The task is to find the biaxial strain in the (001) plane that brings the strain normal to the plane of NbBi (I4_1md) to 2.551 %, within 0.200 %. Calculations with PBE in VASP answer it. At present the workflow accepts just the settings -1.6, -0.8, +0.8 and +1.6 %.

We begin with a run at -0.8 %, which gives 0.918 %. The result so far is too low. Since a crystal that is stretched in a plane usually gets thinner across it, the search moves to -1.6 %, which gives 2.469 %. The value is close enough to 2.551 %, so no further runs follow.